Selection of a crystal of prescribed band gap from crystals that contain oxygen

The target is a band gap of 2.5 eV ± 0.1 eV. Among 9 crystals that contain oxygen, candidates are calculated one by one using revPBE (SIESTA 5.4.2). All structures had been relaxed with PBEsol prior to these calculations. The mean atomic mass of each candidate is known beforehand and listed below.

| candidate | structure | mean atomic mass (u) |
|---|---|---|
| BaRuO3 | cubic perovskite | 57 |
| SrTi2SnO6 | P4/mmm | 40 |
| Ba2TiSnO6 | P4/mmm | 54 |
| Sc2ZnSnO6 | P-6m2 | 37 |
| La2MoN2O2 | P-6m2 | 62 |
| Ba2MnFeO6 | P4/mmm | 48 |
| Li2TiO3 | C2/c | 18 |
| NbSbO4 | Cmmm | 46 |
| Si3GeO8 | Cmmm | 24 |

Earlier results for crystals that contain oxygen show that a higher mean atomic mass mostly accompanies a smaller band gap. This trend guides the choice of candidates. The first calculation, for Sc2ZnSnO6, yields 0.5 eV. The value falls short of the target. Li2TiO3, whose mean atomic mass is lower at 18 u, is calculated next. It gives 2.5 eV. The crystal therefore matches the target of 2.5 eV within tolerance, after two runs.